Using SCAN in GPAW 26.7.0, we look for the pressure that brings the lattice parameter a of Mg2Si (antifluorite) to 6.23 Å, within 0.01 Å. The runs are restricted to 0, 1.5, 3 and 4.5 GPa. No other settings can be used.

The search begins with a run at 0 GPa, giving 6.33 Å. As pressure usually shortens the lattice parameters, and the result so far is too high, 1.5 GPa is tried next. It yields 6.28 Å. On a straight line through the two most recent points, the target would be met at about 3.0 GPa. The closest available setting, 3 GPa, gives 6.23 Å. This meets the target of 6.23 Å within the tolerance, so no further runs are needed.